### Screening crystals of three elements for a target band gap

Among 9 crystals of three elements, which one has a band gap of 6.0 eV? The tolerance is 0.1 eV. Candidates are calculated one after another with HSEsol in VASP. The crystal structures were relaxed beforehand with PBEsol. Each candidate's mean atomic mass is already known. The table below shows these values.

\begin{tabular}{lrr}
\hline
candidate & structure & mean atomic mass (u) \\
\hline
LaAlO3 & P-6m2 & 42.8 \\
Ga3Sb2As & P3m1 & 87.9 \\
MgZnTe2 & P-4m2 & 86.2 \\
NaAu2Sb & Heusler & 134.7 \\
MgHg3S4 & Pm & 94.3 \\
Al2SbP & P-4m2 & 51.7 \\
YSc3O6 & R3 & 32.0 \\
NiWO4 & P2/c & 51.1 \\
Rb4MoS4 & P-43m & 62.9 \\
\hline
\end{tabular}

The choice of candidates follows a trend seen in earlier results for crystals of three elements. In these, a higher mean atomic mass usually comes with a smaller band gap.

1. Candidate one is LaAlO3. Its calculated band gap is 3.0 eV.
2. This is too low. A crystal with a lower mean atomic mass is next: YSc3O6, with 32.0 u. It gives 6.0 eV.

The tolerance is met by this crystal. The search took two runs in total.